We run VASP with MGGAC on GeS2 (I-42d) and change the biaxial strain in the (110) plane until the minimum direct gap lands on 3.678 eV, within 0.004 eV. We take the crystal structures as relaxed beforehand with HSE06, and compute everything here on top of them. We can only run calculations at -1.2, 0, +1.2 and +2.4 %, so those are the settings we have to work with.

We begin with 0 %, which gives 3.742 eV. That is too high, and one run doesn't tell us which way to go, so we try +2.4 % next, which gives 3.679 eV. This one lands close enough to 3.678 eV, inside the tolerance, and the search ends.